Among 10 crystals that contain tellurium, one with a band gap of 1.1 eV within 0.1 eV is sought. Candidates are calculated one after another using rSCAN in GPAW 26.7.0. All structures had been relaxed with PBEsol prior to the calculations reported here. The candidates and their previously known mean atomic mass are as follows.

```
candidate      structure  mean atomic mass (u)
AlGaAg2Te4           I-4                 102.9
Cd4Te3Se           P-4m2                 113.9
MgZnCd2Te4          P3m1                 103.1
NaLiGeTeO6            R3                  32.6
GeTeSe4             Cmmm                  86.0
Zn2CdTe3            P3m1                 104.3
Zn4TeSe3           P-43m                  78.3
PbTe                Cmcm                 167.4
Zr2Hf2TeSe3S4         P1                  86.0
In2HgTe4             I-4                 134.4
```

Earlier results for crystals that contain tellurium show that those with a higher mean atomic mass mostly have a smaller band gap. This trend guides the choice of candidates.

The search begins with MgZnCd2Te4, whose band gap comes out as 1.5 eV.

Since the result is too high, Zn2CdTe3 is chosen next for its higher mean atomic mass (104.3 u). Its calculation yields 1.4 eV.

This is too high, so a crystal with a higher mean atomic mass is taken next: In2HgTe4, whose mean atomic mass is 134.4 u. It gives 0.9 eV.

A linear estimate from the last two results puts the target near a mean atomic mass of 122.4 u. The nearest remaining candidate is Cd4Te3Se, at 113.9 u, which yields 1.1 eV.

The result matches the target of 1.1 eV within the tolerance, so this is the crystal that was looked for.